We want to find the share of Ta replaced by Nb at which TaCr2 (P6_3/mmc) attains a formation energy of -0.014 eV/atom, to within 0.004 eV/atom. This is done with a series of calculations using PBEsol in the unnamed plane-wave code. The calculations, however, can only be carried out at 0, 25, 50, 75 and 100 %, and at no other settings.

The search opens with a run at 25 %, and the result is -0.085 eV/atom. The value so far lies below the target. Since one run cannot show the direction to go, we try 50 % next and obtain -0.062 eV/atom.

The direction was correct but the step not large enough, so we continue to 75 %, which gives -0.040 eV/atom. Since the value moved toward the target but fell short, we go on to 100 % and obtain -0.017 eV/atom. This meets the target of -0.014 eV/atom within the tolerance, and so the search is finished.